### Selecting one of the crystals that contain calcium by its elastic constant C13

Among 9 crystals that contain calcium, we seek one whose elastic constant C13 is 27.0 GPa, to within 2.0 GPa. Each candidate is calculated in turn with MACE-MPA-0, using MACE.

For each candidate, the formation energy has already been calculated. The table gives these values.

```
candidate,formation energy (eV/atom)
CaTiSeO2 (P3m1),-2.517
CaAg4Bi2 (R-3m),-0.182
CaZn2SbAs (P3m1),-0.540
CaHfB4C4 (P4/m),-0.296
CaHfAl2O6 (P4/mmm),-3.041
Ca2LaRuO6 (R-3),-2.523
CaZn2Cd3O6 (P3m1),-1.542
CaMgHf2P4 (P4/mmm),-0.955
SrCaBr4 (R-3m),-2.209
```

Since earlier results for crystals that contain calcium show that a higher formation energy mostly accompanies a lower elastic constant C13, we let the formation energy guide the choice.

For CaZn2SbAs, the first candidate, the elastic constant C13 is found to be 30.1 GPa. The value lies above the target, which points to a crystal with a higher formation energy. For CaHfB4C4, with -0.296 eV/atom, the result is 37.2 GPa. The result for CaHfB4C4 has moved away from the target, contrary to the rule of thumb. Evidently the formation energy is not all that determines the outcome. The search continues. Since the value is too high, the next candidate should have a higher formation energy. We choose CaAg4Bi2 (-0.182 eV/atom), which gives 26.3 GPa. This meets the requirement, and the search is complete after three runs.